At what biaxial strain in the (001) plane does the volume per atom of KLaSn2O6 (P4/mmm) reach 14.108 Å³, within 0.010 Å³? Calculations with MACE-MPA-0 in MACE 0.3.16 answer this question. The settings open to calculation are 0, +0.5, +1 and +1.5 %.

A first calculation at 0 % gives 13.815 Å³. The current value is too low. Since stretching a crystal usually gives it more volume, the setting should move accordingly. The next run uses +0.5 %. Its value is 13.910 Å³. A linear estimate from the last two runs puts the target near +1.54 %. We run at +1.5 %, the closest available setting, and obtain 14.105 Å³. The tolerance is satisfied. The search therefore ends.